The density of Cr2AlC (P6_3/mmc) as a function of the biaxial strain in the (0001) plane

For Cr2AlC (P6_3/mmc), we look for the biaxial strain in the (0001) plane that brings the density to 4.95 g/cm³, allowing a tolerance of 0.01 g/cm³. Each run is a BLYP calculation in SIESTA 5.4.2. Calculations can be run only at the settings -1.2, 0, +1.2 and +2.4 %.

Our starting point is 0 %. There the result is 5.12 g/cm³.

The result is too high. Physics helps with the next choice here: stretching a crystal usually lowers its density. Following this, we move to +1.2 %, which gives 5.03 g/cm³.

If we draw a straight line through the last two results, it meets the target near +2.3 %. We therefore run at +2.4 %, the closest available setting, and obtain 4.95 g/cm³.

The result is within the tolerance of the target value, so no further runs are needed. In total the search took three runs.